**Biaxial strain in the (0001) plane as a means of setting the strain normal to the plane of WMoN2 (P-6m2)**

We determine the biaxial strain in the (0001) plane at which the strain normal to the plane of WMoN2 (P-6m2) reaches −1.4 % to within 0.1 %, using PBE calculations in VASP. The settings considered here are limited to -2, -1, +1 and +2 %.

A first run is performed at −1 % and gives 0.7 %.

The result to date is too high. It is established that a crystal that is stretched in a plane usually gets thinner across it, so the search continues with +1 %, for which a value of −0.7 % is obtained.

A linear estimate from the two latest runs gives approximately +2.0 %. Running at the nearest available setting, +2 %, yields −1.3 %.

This value meets the target within the tolerance, and no further calculations are required.